**On the pressure required for a given density of AlN (wurtzite)**

The aim was a density of 3.466 g/cm³ for AlN (wurtzite), to within 0.010 g/cm³, by adjusting the pressure. The calculations used AM05 in SIESTA. Calculations can only be run at the following settings: 0, 5, 10, 15 and 20 GPa.

At 5 GPa, the calculation gives 3.315 g/cm³. Because pressure raises the density, and the current value is too low, the appropriate next step is 10 GPa. The run there gives 3.389 g/cm³.

Drawing a straight line through the two most recent points puts the target near 15.2 GPa, so the next run is at 15 GPa, the closest setting available, and it yields 3.459 g/cm³. With the result inside the tolerance, the search stops at this point.